The biaxial strain in the (001) plane is varied for Ta3Nb3As2P4 (Cm). The aim is a mean nearest-neighbour distance of 2.5182 Å, with a tolerance of 0.0020 Å. VASP 6.6.1 computes each run with PBE. The search is limited to the settings -3, -2, -1 and 0 %.

A run at −2 % comes first. It returns 2.5304 Å.

The value so far is too high. We know that stretching a crystal usually moves its atoms apart. The next setting is therefore −3 %. It gives 2.5195 Å. This is within the tolerance. The search ends.